## Adjusting biaxial strain in the (001) plane to reach a target volume per atom in Si2Ge2SnC (Cm)

Target for this search: a volume per atom of 19.784 Å³ for Si2Ge2SnC (Cm), within 0.060 Å³, set by choosing the biaxial strain in the (001) plane. The runs are done with PBE in VASP. At present, the calculations can be carried out at -1.2, 0, +1.2 and +2.4 % only.

The search begins at 0 %, which gives 19.288 Å³. At present the value is too low. Physics tells us that stretching a crystal usually gives it more volume, so +2.4 % comes next. Its result is 19.905 Å³. Next, +1.2 % is chosen because it lies between 0 % and +2.4 %, whose results enclose the target. It gives 19.590 Å³. No available setting gives a result within the tolerance. The target 19.784 Å³ falls between the results for +1.2 % and +2.4 %, two neighbours, and +2.4 % comes closest at 19.905 Å³. Interpolating in a straight line gives about +1.9 %.

The table below lists every run described above, in the order in which it was made.

| strain (%) | volume per atom (Å³) |
|---|---|
| 0 | 19.288 |
| 2.4 | 19.905 |
| 1.2 | 19.590 |